The volume per atom of BaPb3O4 (I4mm) as a function of strain along [100] under uniaxial stress: locating a target value

At what strain along [100] under uniaxial stress does the volume per atom of BaPb3O4 (I4mm) reach 21.45 Å³, to within 0.01 Å³? We answer this with r2SCAN calculations in the unnamed code. Since calculations could be done at -0.75, 0, +0.75 and +1.5 % only, the question must be answered among these values.

A first calculation at 0 % yields 21.38 Å³.
This is too low, and a single run does not tell us which way to move, so a second run is made at +0.75 %. It gives 21.33 Å³.
Drawing a straight line through the last two results, we expect the target near −1.05 %. We therefore run at −0.75 %, the closest available setting, and obtain 21.44 Å³.
The result is therefore acceptable and no further runs are needed.